Calculations with PBEsol in the unnamed plane-wave code were used to find at which strain along [001] under uniaxial stress the uniaxial stress of GaInO3 (Cm) came to -1.096 GPa, within 0.200 GPa. Only the settings -1.6, -0.8, +0.8 and +1.6 % were open to calculation.

The run at -1.6 % came first and gave -2.019 GPa.

It was known that more stretching needs more tensile stress. As the value was too low, -0.8 % was chosen next, and it gave -1.080 GPa.

The target of -1.096 GPa was thereby met within the tolerance, and the search ended after two runs.

Interpolating between the runs, exactly -1.096 GPa would have been reached at about -0.814 %.